# Adjusting thickness of a film with (11-20) faces to obtain a given electron affinity for HgCdTe2 (P3m1)

Calculations with PBEsol, run in GPAW 26.7.0, are used to locate the thickness of a film with (11-20) faces at which the electron affinity of HgCdTe2 (P3m1) comes to 3.40 eV, with a tolerance of 0.04 eV. Calculations are available at 4.6, 6.9, 9.2 and 11.5 Å and at no other settings.

We begin at 11.5 Å, where the calculation yields 4.16 eV. The first run was placed at one end of the range of settings, and its result came out too high. Only settings on one side are left to try, so the search moves to 6.9 Å, which gives 3.85 eV. Moving the same way as before, but further, the next run at 4.6 Å gives 3.42 eV. That is close enough to the target of 3.40 eV, so no further run is needed.

Each of the runs discussed so far appears in the table that follows, arranged in order of execution.

| thickness (Å) | electron affinity (eV) |
|---|---|
| 11.5 | 4.16 |
| 6.9 | 3.85 |
| 4.6 | 3.42 |